Tuning the minimum direct gap of SiGe3 (P-4m2) through the biaxial strain in the (001) plane

The task is to find the biaxial strain in the (001) plane at which SiGe3 (P-4m2) has a minimum direct gap of 0.64 eV, within 0.05 eV. Calculations with r2SCAN, run in GPAW, provide the answer. The available runs cover -3, -1.5, 0, +1.5 and +3 % and nothing in between.

Starting from +1.5 %, the calculation gives 0.73 eV.

That is too high, and a single run does not show which way to go, so a second run follows at -1.5 %. It gives 0.95 eV.

A linear estimate based on the last two runs lands at about +2.7 %, so the next run uses +3 %, the nearest available setting. It gives 0.49 eV.

None of the settings works. The target of 0.64 eV lies between the values from +1.5 % and +3 %, adjacent settings that both fall outside the tolerance. Of these, +1.5 % is closer, with 0.73 eV. Interpolating linearly, the target corresponds to about +2.1 %.

Here are all the runs from this search, in the order they were carried out.

| strain (%) | minimum direct gap (eV) |
|---|---|
| 1.5 | 0.73 |
| -1.5 | 0.95 |
| 3 | 0.49 |